**Screening crystals that contain aluminium for a target minimum direct gap**

The workflow calculates the minimum direct gap of 12 crystals that contain aluminium, one at a time. It stops when a result lies within 0.1 eV of 3.6 eV. The calculations use PBEsol+D3 in GPAW. r2SCAN+D3(BJ) was used for an earlier relaxation of the crystal structures.

The search uses the known mean atomic mass of each candidate, given below.

| candidate | mean atomic mass (u) |
|---|---|
| Al2B4PN5 (P3m1) | 16.52 |
| Al4Se3S (P3m1) | 47.11 |
| AlSnTe3 (P-31m) | 105.70 |
| AlBN2 (Pmm2) | 16.45 |
| AlSe (P-6m2) | 52.98 |
| Al4Se3S (Cm) | 47.11 |
| Al2TeSe (P-6m2) | 65.13 |
| AlB5P3N3 (Amm2) | 18.00 |
| AlB6N7 (Fmm2) | 13.56 |
| AlHO2 (Cmc2_1) | 15.00 |
| Al8Se5S3 (P3m1) | 44.18 |
| AlGeTe3 (P-31m) | 96.48 |

For crystals that contain aluminium, earlier results show a trend. Where the mean atomic mass is higher, the minimum direct gap is mostly smaller. The choice of candidates follows this trend.

The first candidate is AlSe. Its minimum direct gap comes out as 2.0 eV.

The target is higher than this result. The next choice is AlB5P3N3, whose mean atomic mass is lower, at 18.00 u. It gives 0.5 eV.

The rule of thumb fails for AlB5P3N3, whose result moved away from the target. This shows that the mean atomic mass does not explain everything. The search proceeds. Since the value is too low, the next crystal needs a lower mean atomic mass. AlB6N7 has a mean atomic mass of 13.56 u. Its calculated value is 3.6 eV.

This value, 3.6 eV for AlB6N7, lies within the tolerance. The search is complete after three runs.